### Finding a target density among crystals of three elements

We search among 8 crystals of three elements for one with a density of 5.87 g/cm³. A difference of 0.20 g/cm³ is allowed. Each candidate is calculated in turn with SevenNet-l3i5 in SevenNet. Each candidate's mean atomic mass is known in advance. It is listed below.

```
candidate,structure,mean atomic mass (u)
Zr7HfO16,P1,45
NiAuSn4,P4/mmm,122
HfMoO5,Pm,51
Zr2CuOs,P4/mmm,109
CoNi3O6,R3,33
CoRu3Mo2,Cm,92
In4AsN3,P3m1,72
CrMoC,P3m1,53
```

Earlier results for crystals of three elements show a pattern. Those with a higher mean atomic mass mostly have a higher density. We use this to choose the next candidate. The search begins with Zr2CuOs, which gives 10.18 g/cm³. This is too high. So we pick a crystal with a lower mean atomic mass: Zr7HfO16, with 45 u. It gives 6.10 g/cm³. Linear estimate puts the mean atomic mass at about 41 u, so CoNi3O6 (33 u) is next. It gives 5.88 g/cm³. With this crystal the search is complete.